To find a crystal among 11 films with (110) faces with an ionisation energy of 7.808 eV (within 0.100 eV), candidates were calculated one after another at the PBE0@PBE level using GPAW. All calculations were carried out on structures that had been relaxed beforehand using PBE. The following table collects the band gaps of the candidates, which are known from earlier calculations.

```
candidate	crystal structure	film	band gap (eV)
SiC(110)	zinc blende	9.3 Å, H-capped	3.6
AlN(110)	rock salt	12.9 Å	3.1
AlB2P3(110)	Cmc2_1	5.2 Å	2.3
SnS2(110)	I-42d	8.7 Å	3.4
KI(110)	CsCl type	15.4 Å	4.7
HfSiO4(110)	I4_1/amd	7.0 Å	6.7
GaInN2(110)	I-42d	3.4 Å	3.1
Pb2SeS(110)	P4/mmm	12.2 Å	2.3
ZnO(110)	zinc blende	4.9 Å	3.9
CdS(110)	zinc blende	10.5 Å	3.1
CsKSnCl6(110)	F-43m	11.1 Å	4.8
```

Earlier results for films with (110) faces show that those with a larger band gap mostly have a higher ionisation energy. This guides the choice among the candidates.

A first calculation for CdS(110) gives 7.002 eV. With the result below the target, we turned to ZnO(110), whose band gap of 3.9 eV is larger, and found 7.809 eV. As this value agrees with 7.808 eV within the tolerance, this is the crystal sought, and the search ends here.